Which of the crystals of space group P-62m that contain selenium has the band gap we want

Which of 9 crystals of space group P-62m that contain selenium has a band gap of 1.105 eV, within 0.050 eV? To find out, we run PBE calculations in GPAW 26.7.0, one candidate per run.

So we start from what earlier calculations give for the mean nearest-neighbour distance of each candidate:

| candidate | mean nearest-neighbour distance (Å) |
|---|---|
| Hf3P2Se3 | 2.64 |
| Cs5NaSe3 | 3.29 |
| K5AgSe3 | 3.01 |
| Tl5AgSe3 | 2.96 |
| Rb5AgSe3 | 3.10 |
| K5LiSe3 | 2.95 |
| Cs5AgSe3 | 3.20 |
| Na2WSe4 | 2.67 |
| Na2ReSe4 | 2.65 |

Here is what guides the choice: among crystals of space group P-62m that contain selenium, a larger mean nearest-neighbour distance mostly goes with a larger band gap, going by earlier results.

First up is Na2WSe4, at 0.155 eV.

Below the target. Next is Rb5AgSe3, whose mean nearest-neighbour distance is larger at 3.10 Å, giving 0.850 eV.

Taking a straight line through the last two results, the target lands at a mean nearest-neighbour distance near 3.26 Å, so we try Cs5NaSe3, at 3.29 Å, and get 1.179 eV.

If the change between the last two results were linear, the target would sit at a mean nearest-neighbour distance of about 3.25 Å. Among those left, Cs5AgSe3 is closest at 3.20 Å. It gives 0.878 eV.

Between 3.20 Å and 3.29 Å: that's the mean nearest-neighbour distance the wanted crystal should have, judging by the results and the rule we followed. Unfortunately, none of the untried candidates has a mean nearest-neighbour distance in that interval, so there's nothing left to pick. Of the four runs we made, the one that got nearest was for Cs5NaSe3, at 1.179 eV.